On the biaxial strain in the (001) plane required for a given density of Ga2InAs3 (I-4m2)

This section seeks the biaxial strain in the (001) plane that brings the density of Ga2InAs3 (I-4m2) to 5.46 g/cm³ within 0.01 g/cm³, using a series of GFN1-xTB calculations in tblite. The set of settings at which calculations were possible is limited to -1.2, 0, +1.2 and +2.4 %.

The first calculation, at 0 %, gives 5.41 g/cm³.

The value obtained so far is too low. Since stretching a crystal usually lowers its density, the next run uses −1.2 %, which gives 5.46 g/cm³.

The target is thus reached within the tolerance, and the search ends here.